The question here is at which biaxial strain in the (10-10) plane the volume per atom of Ta2NbN3 (R32) reaches 10.38 Å³, within 0.02 Å³. We answer it with LDA calculations in the unnamed plane-wave code. The set of settings that can be run is fixed to -1.6, -0.8, 0, +0.8 and +1.6 %.

The first run, at +1.6 %, gives 10.69 Å³.

So far the value is too high, and stretching a crystal usually gives it more volume. That points to 0 % as the next setting, and it gives 10.45 Å³.

From the last two runs, a linear estimate lands at about −0.47 %. The closest setting we have is −0.8 %. There the value is 10.33 Å³.

No available setting meets the target. Neighbouring settings −0.8 % and 0 % bracket 10.38 Å³, yet both results fall outside the tolerance. Of the two, −0.8 % comes closest at 10.33 Å³, and linear interpolation puts the target near −0.47 %.